Crystals that contain barium with a given refractive index

Which of 14 crystals that contain barium has a refractive index of 1.522, within 0.030? The refractive index is calculated for one candidate at a time with PBE in VASP.

Earlier calculations provide the minimum direct gap for every candidate, as shown below.

| candidate | minimum direct gap (eV) |
|---|---|
| BaSrHfTiO6 (F-43m) | 2.4 |
| Ba2HfTiO6 (P4mm) | 2.5 |
| BaCdF4 (P4/mmm) | 4.0 |
| Ba4Se3S (Pm-3m) | 2.1 |
| BaSrHfSnO6 (I-4) | 3.8 |
| Ba2TaInO6 (P4/mmm) | 2.0 |
| BaCaZr2O6 (Cmmm) | 3.3 |
| Ba2ZnMoO6 (Fm-3m) | 2.3 |
| BaCaF4 (P4/mmm) | 6.5 |
| Ba2CaTeO6 (I4/m) | 3.1 |
| BaBIF4 (F-43m) | 5.0 |
| BaZnNF (P4/nmm) | 1.6 |
| BaTi2PbO6 (Pmm2) | 2.6 |
| Ba2NF (P-3m1) | 1.7 |

The choice is guided by earlier results for crystals that contain barium, in which the refractive index is mostly lower where the minimum direct gap is larger. The first candidate, BaZnNF, gives a refractive index of 2.392. The value is too high. BaBIF4 is calculated next, because its minimum direct gap of 5.0 eV is larger. The result is 1.679. To lower the result, BaCaF4, with a larger minimum direct gap of 6.5 eV, is calculated next: 1.524. This meets the target of 1.522 within the tolerance, so the crystal is the one looked for.